# A search among crystals of three elements for a chosen band gap

Which of 9 crystals of three elements has a band gap of 2.265 eV, within 0.200 eV? To find out, I calculated the band gap of the candidates one at a time with mTASK in VASP. The structures were not relaxed in these calculations but had been relaxed with PBEsol before. The known values of mean atomic mass for the candidates are these:

```
candidate     structure  mean atomic mass (u)
InAgS2             R-3m                  71.7
Na6SeS2          I4/mmm                  31.2
LiMgAs     half-Heusler                  35.4
HfZnO3              R-3                  58.4
HfSnO4           P2_1/m                  60.2
LaNbSe4            C2/c                  91.3
LiNbO3             C2/m                  29.6
Al2PtW           P4/mmm                 108.2
NaLiO2             Cmcm                  15.5
```

For crystals of three elements, earlier results indicate that the band gap is mostly smaller where the mean atomic mass is higher. The choice of candidates followed this. The first calculation, for LaNbSe4, gave 0.392 eV. Since this falls short of the target, I turned to a crystal with a lower mean atomic mass, namely InAgS2 (71.7 u), and obtained 0.478 eV. To bring the value up, the next crystal needed a lower mean atomic mass. I took HfZnO3, with 58.4 u, and the result was 6.065 eV. The last two results, taken on a straight line, point to a mean atomic mass of about 67.4 u. With 60.2 u, HfSnO4 comes nearest of the remaining candidates, and its result was 4.851 eV. I regret that the search ended without finding a crystal that meets the requirement. By the rule that guided it and by the results obtained, the mean atomic mass of the wanted crystal should fall between 60.2 u and 71.7 u. No untried candidate lies in that interval. Of all the crystals computed, InAgS2 came closest, with 0.478 eV.